This search looks for the biaxial strain in the (010) plane at which the minimum direct gap of Zr2TiGeO8 (Cm) comes to 3.66 eV, within 0.01 eV. Each run uses r2SCAN in GPAW. Only the values -3.6, -2.4, -1.2 and 0 % can be sampled in the calculations.

The first run, at -2.4 %, gives 3.59 eV.

This is too low. One run does not show which way to go, so a second run is made at 0 %. It gives 3.44 eV.

From a straight line through the last two points, the target lies at about -3.5 %. The run at -3.6 % gives 3.66 eV.

The result is within the tolerance, so the search stops. In total we made three runs.